Which of the crystals of space group Pm has the wanted mean nearest-neighbour distance

The mean nearest-neighbour distance is to be 2.5620 Å, within 0.0070 Å, for one of 9 crystals of space group Pm. Candidates are calculated singly with rev-vdW-DF2, using CP2K. Each candidate's mean atomic mass is already available and is listed here.

```
candidate	mean atomic mass (u)
TiWMo2S8	56.67
HfTa3Si2Ge2	115.35
PdPt3Si3Ge	106.07
NbMo3SeS7	57.01
Ge2SeS	64.07
Al3In2B3N8	28.44
Pb4Te2SeS	149.38
HfSnSe2S2	86.54
Hf2Sn2Se3S5	82.63
```

In earlier results for crystals of space group Pm, the mean atomic mass and mean nearest-neighbour distance mostly rise together, a higher mean atomic mass going with a larger mean nearest-neighbour distance. This shapes the choice. Candidate 1 is Al3In2B3N8, with a mean nearest-neighbour distance of 1.7393 Å. The result is too low, so a crystal with a higher mean atomic mass comes next: PdPt3Si3Ge, with a mean atomic mass of 106.07 u. It gives 2.4489 Å. Linearly, the target corresponds to a mean atomic mass of about 118.44 u. Among the remaining crystals, HfTa3Si2Ge2, with 115.35 u, is nearest. It gives 2.5614 Å. That is close enough to the target, so this crystal is the answer.